**Adjustment of the mean nearest-neighbour distance of ZrHf2TiO8 (Pm) through the biaxial strain in the (001) plane**

The aim is to identify the biaxial strain in the (001) plane for which the mean nearest-neighbour distance of ZrHf2TiO8 (Pm) equals 2.033 Å to within 0.002 Å. This is addressed by calculations with MACE at the MACE-MPA-0 level. Runs are possible at -3, -1.5, 0, +1.5 and +3 % only, and no other settings were considered.

A first run at 0 % gives 2.026 Å. As the value is too low and one run gives no indication of the direction to take, the calculation is repeated at −3 %, yielding 2.043 Å. A straight line through the last two results reaches the target at about −1.2 %. The nearest available setting, −1.5 %, gives 2.034 Å. This result meets the target within the tolerance. The search was accordingly concluded, three runs having been made in all.